Target: a change in volume per atom of 4.11 % within 0.20 %, among 15 silver-doped crystals. Each candidate was calculated individually with PET-OMat-S using UPET 0.3.1. Values of the distance to the site's neighbours from earlier calculations are collected below for all candidates.

| candidate | crystal structure | defect | mean distance to neighbours (Å) |
|---|---|---|---|
| CoNi3Si8 | Cmmm | Ag-doped, cell of 24 atoms | 2.508 |
| Sr2Sc2As2C | P-6m2 | Ag-doped, cell of 28 atoms | 2.861 |
| ZnWO4 | P2/c | Ag-doped, cell of 24 atoms | 2.264 |
| Al4CuIr | R-3m | Ag-doped, cell of 24 atoms | 2.661 |
| BaSi2 | Pnma | Ag-doped, cell of 24 atoms | 2.662 |
| Cu2GeO4 | I4_1/amd | Ag-doped, cell of 28 atoms | 2.131 |
| Pt4Si3Ge | Pm | Ag-doped, cell of 32 atoms | 2.746 |
| ThPd | Pnma | Ag-doped, cell of 32 atoms | 3.107 |
| Mg2SiO4 | spinel | Ag-doped, cell of 56 atoms | 2.247 |
| BiFeO3 | R3c | Ag-doped, cell of 30 atoms | 2.352 |
| SnO2 | Pbcn | Ag-doped, cell of 24 atoms | 2.128 |
| ZnAl | WC type | Ag-doped, cell of 36 atoms | 2.858 |
| SiO2 | I-42d | Ag-doped, cell of 24 atoms | 2.026 |
| CdSe | rock salt | Ag-doped, cell of 32 atoms | 2.880 |
| NiSi2 | fluorite | Ag-doped, cell of 24 atoms | 2.500 |

For silver-doped crystals, earlier results indicate that the change in volume per atom tends to be smaller when the distance to the site's neighbours is larger. This was used to select the next candidate.

The first candidate is Ag-doped BiFeO3, with a change in volume per atom of -1.41 %.

The value lies below the target. Ag-doped SiO2, whose distance to the site's neighbours is smaller at 2.026 Å, was calculated next and gives 4.17 %.

This crystal is the one sought, and the search ends after two runs.